# Search among crystals of two elements for a target density

optB88-vdW calculations in Quantum ESPRESSO 7.5 are run one candidate at a time to find which of 16 crystals of two elements has a density of 8.99 g/cm³, within 0.40 g/cm³. The table lists the mean atomic mass of each candidate, which is already known.

| candidate | mean atomic mass (u) |
|---|---|
| ScAg (CsCl type) | 76 |
| HgSe (rock salt) | 140 |
| MoAs (NiAs type) | 85 |
| CdAg (CsCl type) | 110 |
| CoSe (NiAs type) | 69 |
| Li3Bi (Fm-3m) | 57 |
| ZrN (rock salt) | 53 |
| WN (wurtzite) | 99 |
| WSi2 (fluorite) | 80 |
| WN (NiAs type) | 99 |
| HfS2 (CdI2 type) | 81 |
| AgMo (Cmmm) | 102 |
| AgAu3 (Cmmm) | 175 |
| MoN (NiAs type) | 55 |
| HfW2 (cubic Laves) | 182 |
| WSi2 (P6_222) | 80 |

In earlier results for crystals of two elements, crystals with a higher mean atomic mass mostly show a higher density, and the candidates are chosen accordingly.

AgMo is the first candidate. Its density is 10.33 g/cm³. Too high. Next comes MoAs, whose mean atomic mass is lower at 85 u, and it gives 8.66 g/cm³. This is within the tolerance of the target, so this crystal is the one sought.